### Electronic permittivity of WSe2 (P6_3/mmc) as a function of strain along [0001] under uniaxial stress

Target: an electronic permittivity of 14.00 for WSe2 (P6_3/mmc), to within 0.05. Variable: strain along [0001] under uniaxial stress. Calculations: PBE+D3(BJ), VASP. Calculations are available only at -3.6, -2.4, -1.2 and 0 %.

The search begins at −2.4 % with a result of 13.68. Below target, direction unknown. A second run at 0 % gives 13.08. A straight line through the last two runs reaches the target at about −3.7 %. The nearest available setting is −3.6 %, which gives 14.00. This meets the target within the tolerance. No further runs were made.

Runs are tabulated below in the sequence in which they were performed.

```
strain (%),electronic relative permittivity
-2.4,13.68
0,13.08
-3.6,14.00
```